# Searching crystals of space group Cm that contain nitrogen for a given formation energy

Here 10 crystals of space group Cm that contain nitrogen are searched for a formation energy of −0.37 eV/atom, within 0.02 eV/atom. LDA runs in CP2K 2026.2 take them one after another. Candidates and their volume per atom, from earlier calculations:

```
candidate    volume per atom (Å³)
Al3Ga2As2N3                14.216
VInN2Cl2                   17.767
Al5GaP4N2                  16.213
Al2In4AsPN4                16.746
Ga3BP3N                    15.378
Al4Ga4P7N                  18.583
Al2In3As3N2                19.262
AlB5P2N4                   10.858
YScAl2N4                   10.537
Al2GaIn2N5                 12.214
```

Earlier results for crystals of space group Cm that contain nitrogen show that a larger volume per atom mostly goes with a higher formation energy. This guides the choice.

A first run on Al5GaP4N2 returns a formation energy of −0.71 eV/atom.

Below target, so Al4Ga4P7N is chosen for its larger volume per atom of 18.583 Å³. It yields −0.51 eV/atom.

Too low. A crystal with a larger volume per atom comes next: Al2In3As3N2, at 19.262 Å³. It gives −0.36 eV/atom.

The search ends here, after three runs. This crystal is the one sought.